# Tuning the transverse strain of Hf4CoCu (C2/m) through the strain along [010] under uniaxial stress

For Hf4CoCu (C2/m), the strain along [010] under uniaxial stress is varied until the transverse strain reaches -0.5 % within 0.1 %, with each run calculated by PBE in VASP. At settings other than -1.5, -0.75, +0.75 and +1.5 %, no runs could be done.

We start at -0.75 %, which gives 0.2 %. Up to this point the value was too high. It is known that a crystal that is stretched in one direction usually shrinks across it, so the search moved to +1.5 % and obtained -0.5 %. This meets the target within the tolerance, which ended the search.